We look for the strain along [001] under uniaxial stress that brings the mean nearest-neighbour distance of TaP (I4_1md) to 2.5590 Å within 0.0004 Å, using Hartree-Fock+SOC in the unnamed plane-wave code. Only -2, -1, 0, +1 and +2 % are available as settings for the runs.

The first run, at -2 %, gives 2.5496 Å. The current result is too low. We use the fact that stretching a crystal usually moves its atoms apart and choose 0 % as the next setting. This run gives 2.5602 Å.

The runs at -2 % and 0 % bracket the target. We try -1 % in between and obtain 2.5591 Å. This matches the target 2.5590 Å within the tolerance, so no further run is needed. The search uses three runs.